Calculations with PBE in GPAW 26.7.0 tell us at which biaxial strain in the (001) plane the minimum direct gap of MgZnSi2N4 (Pc) equals 3.70 eV within 0.02 eV. Only the settings -1, 0, +1 and +2 % are available for a run, and the search stays within them.

At 0 %, the first calculation yields 3.87 eV. The result lies above the target, and one run leaves the direction open. We therefore calculate at +2 % and find 3.53 eV. From a straight line through the last two points, the target lies at about +1.0 %. The nearest setting, +1 %, gives 3.71 eV. This lies within the tolerance, so the search stops after three runs.